The aim here is to find the strain along [100] under uniaxial stress that gives SiS2 (Ibam) a band gap of 3.70 eV within 0.01 eV. All calculations were done with HSEsol in VASP. The crystal structures had been relaxed with PBE+D3(BJ) before these calculations. Only 0, +1.2, +2.4 and +3.6 % can be used as settings.

Starting at 0 %, I obtain 3.63 eV.
The value from the first run, taken at an end of the range, was too low. The settings left to try all lie on the same side of it. Of these, +1.2 % is next, with a result of 3.70 eV.
This falls within the tolerance, which ends the search after two runs.